The question here is which of 10 crystals of space group P3m1 has a volume per atom of 26.3 Å³, within 0.4 Å³. The volume per atom is calculated with r2SCAN in VASP 6.6.1, one candidate at a time. For each candidate, the mean atomic mass is known in advance, as listed here.

```json
[
  {"candidate": "AlGa2Sb3", "mean atomic mass (u)": 88.62},
  {"candidate": "AlIn3As3P", "mean atomic mass (u)": 78.40},
  {"candidate": "Hg4TeSeS2", "mean atomic mass (u)": 134.13},
  {"candidate": "Ge2Sn5C3", "mean atomic mass (u)": 77.48},
  {"candidate": "Ca3SiS", "mean atomic mass (u)": 36.08},
  {"candidate": "WSiC2", "mean atomic mass (u)": 58.99},
  {"candidate": "Zn2Cd2SeS3", "mean atomic mass (u)": 66.34},
  {"candidate": "SiSn3", "mean atomic mass (u)": 96.05},
  {"candidate": "Ge7C", "mean atomic mass (u)": 65.05},
  {"candidate": "Ga2InSbP2", "mean atomic mass (u)": 73.00}
]
```

Since earlier results for crystals of space group P3m1 show that a higher mean atomic mass mostly goes with a larger volume per atom, this trend serves as a guide in the search.

1. Starting with Zn2Cd2SeS3, we obtain 23.2 Å³.
2. The value lies below the target, so the next candidate should have a higher mean atomic mass. We choose AlIn3As3P (78.40 u) and obtain 26.3 Å³.

This crystal is the one we were looking for, found after two runs.